**Finding the share of Si replaced by Ge at which Si (diamond) reaches a set longitudinal speed of sound**

For Si (diamond) I look for the share of Si replaced by Ge that brings the longitudinal speed of sound to 6.40 km/s, give or take 0.20 km/s, using PBEsol in GPAW 26.7.0. Runs are possible at 0, 25, 50, 87.5 and 100 % only, so I have to work with those points.

At 25 % the first run gives 7.27 km/s.
Too high. With a single run I cannot tell the direction, so I make a second run at 50 %, which gives 6.34 km/s.
The result matches the target of 6.40 km/s closely enough, so I end the search.
By interpolation between runs, I put the exact crossing of 6.40 km/s at about 48.4 %.